### On the choice of shear strain between [1-100] and [0001] that gives TiNbCo4 (R-3m) a desired mean nearest-neighbour distance

For TiNbCo4 (R-3m), the aim is to find the shear strain between [1-100] and [0001] at which the mean nearest-neighbour distance comes to 2.4364 Å within 0.0008 Å. Calculations with r2SCAN, carried out in VASP 6.6.1, settle the matter. It should be kept in mind that the available settings are restricted to 0, +0.75, +1.5 and +2.25 %, and no calculation can be performed between or beyond them.

Starting at 0 %, one obtains 2.4428 Å. The search began at an end of the available settings, where the result proved too high. With every remaining option on the opposite side, the natural next step was +1.5 %, and it produced 2.4345 Å. The results at 0 % and +1.5 % enclose the target, and the run at +0.75 %, between these settings, gives 2.4387 Å. No available setting gives a result within the tolerance. The target 2.4364 Å falls between the results for the neighbouring settings +0.75 % and +1.5 %, yet both remain too far from it. Of these, +1.5 % comes closest, at 2.4345 Å. Interpolating linearly between them, the target would be reached near +1.16 %.